We look for the pressure that brings the lattice parameter c of PdPtSiGe (Pm) to 6.1090 Å, allowing a deviation of 0.0060 Å. Each run uses PBE in the unnamed code. Only the settings 0, 2.5, 5, 7.5 and 10 GPa are available for the runs, so the answer has to be one of these.

The search begins with a run at 0 GPa, which gives 6.1866 Å. The value so far is too high. Since pressure usually shortens the lattice parameters, the next setting to try is 5 GPa, which gives 6.1206 Å. Since the last step helped but fell short, the next run goes further, to 7.5 GPa, and gives 6.0929 Å. The closest result is the one for 5 GPa, at 6.1206 Å, but it is still outside the tolerance. The target of 6.1090 Å lies between the results for the neighbouring settings 5 GPa and 7.5 GPa, and a straight line between those two results reaches it at about 6.0 GPa.